Target for MgZnTe2 (P3m1): density of 4.56 g/cm³, tolerance 0.01 g/cm³. The setting varied is biaxial strain in the (0001) plane. Calculations use CHGNet 0.3.0 in the chgnet package. The available settings are -1.6, -0.8, 0, +0.8 and +1.6 %, and no others can be run.

First run at 0 % gives 4.49 g/cm³. Current result: too low. Because stretching a crystal usually lowers its density, -0.8 % is the setting to try next. The run gives 4.52 g/cm³. Straight-line estimate: -1.87 %. Next run at -1.6 %, the nearest available, returns 4.55 g/cm³. The target is met within tolerance after three runs. No further runs.